# Screening crystals of space group P3m1 for a specified minimum optical phonon frequency

Among 11 crystals of space group P3m1, we seek a minimum optical phonon frequency of 23.9 cm⁻¹, allowing a deviation of 4.0 cm⁻¹. Calculations with MACE-MPA-0 in MACE proceed one candidate at a time. The starting point is the bulk modulus of each candidate, which earlier calculations supply as follows.

| candidate | bulk modulus (GPa) |
|---|---|
| HfW2Mo3C6 | 366.7 |
| ZrTiVN3 | 245.2 |
| Ga3InSb4 | 46.5 |
| AlB2Sb2As | 92.2 |
| Al3PN2 | 140.6 |
| Zn2BeHgS4 | 68.1 |
| HfV2CN2 | 265.8 |
| MgCdCoO3 | 105.7 |
| CoIrRu | 286.9 |
| NbGeC2 | 177.0 |
| Ti2SnCN2 | 198.5 |

The choice of candidates draws on earlier results for crystals of space group P3m1: within this group, a higher minimum optical phonon frequency mostly accompanies a higher bulk modulus.

The first candidate is HfV2CN2, and its minimum optical phonon frequency comes out as 119.8 cm⁻¹.

The value lies above the target. We therefore choose Ga3InSb4, with a lower bulk modulus of 46.5 GPa, and obtain 21.3 cm⁻¹.

This is the crystal the search looks for, and the search ends after two runs.